Which strain along [010] under uniaxial stress gives GeSe (Pnma) a uniaxial stress of 0.398 GPa, within 0.040 GPa? Runs with rVV10 in the unnamed code are used to find it. Runs are available only at -1, -0.5, +0.5 and +1 %.

The first setting is -1 %. It gives -0.433 GPa. The last result was too low. The next setting was chosen on the side indicated by a known effect. That effect is that more stretching needs more tensile stress. With -0.5 %, the value is -0.215 GPa. The last two runs, joined by a straight line, point to about +0.91 %. The next run is at +1 %, the nearest setting. It gives 0.418 GPa. The search finished after three runs. The last result is within the tolerance.